Adjustment of share of Bi replaced by Sb to reach a prescribed lattice parameter b for Bi2TeSe2 (single layer)

The share of Bi replaced by Sb at which the lattice parameter b of Bi2TeSe2 (single layer) reaches 7.3662 Å within 0.0100 Å is sought. It is determined by PET-MAD-S 1.6 calculations with UPET 0.3.1. The settings available for runs are limited to 0, 25, 50, 75 and 100 %.

The calculation at 25 % yields 7.3256 Å. The value is too low. To find which way to go, a run at 0 % is made, giving 7.3685 Å.

The target of 7.3662 Å is thus met within the tolerance, and the search is concluded after two runs. An exact 7.3662 Å would correspond to about 1.3 %, as interpolated between the runs.